The question is at which biaxial strain in the (0001) plane the volume per atom of GaS (P6_3/mmc) reaches 21.35 Å³, within 0.05 Å³. I answered it with PET-OMat-S+D3(BJ) calculations in UPET. The available settings for runs are -1.6, -0.8, 0, +0.8 and +1.6 %, and no others.

The first setting is -0.8 %. The result is 21.21 Å³. The value so far is too low. Since stretching a crystal usually gives it more volume, the next run was +0.8 %, which gave 21.77 Å³. With the target between the results at -0.8 % and +0.8 %, the next setting is 0 %, giving 21.46 Å³. Between the neighbouring settings -0.8 % and 0 %, the result crosses 21.35 Å³, but neither one is within the tolerance. So no available setting meets the target. The closest result is 21.46 Å³, from 0 %. Linear interpolation puts 21.35 Å³ at about -0.35 %.

For reference, the full list of runs, oldest first:

```
strain (%)  volume per atom (Å³)
-0.8                       21.21
0.8                        21.77
0                          21.46
```